**Finding the right biaxial strain in the (001) plane for the minimum direct gap of SrHfAl6O12 (C2)**

Our aim was to tune the biaxial strain in the (001) plane until the minimum direct gap of SrHfAl6O12 (C2) came within 0.006 eV of 5.286 eV. All runs were done in GPAW 26.7.0 with HSE06@PBE. All crystal structures come from an earlier relaxation with PBE. Only the settings -1.5, -0.75, 0, +0.75 and +1.5 % were possible for the runs.

At 0 %, the result is 5.256 eV. This is too low, and one run cannot tell us which way to go, so we tried +1.5 % next. It gives 5.184 eV. The linear estimate from the last two runs is about −0.62 %. We used −0.75 %, the nearest available setting, which gives 5.284 eV. That lies within the tolerance of the target, so no more runs are needed.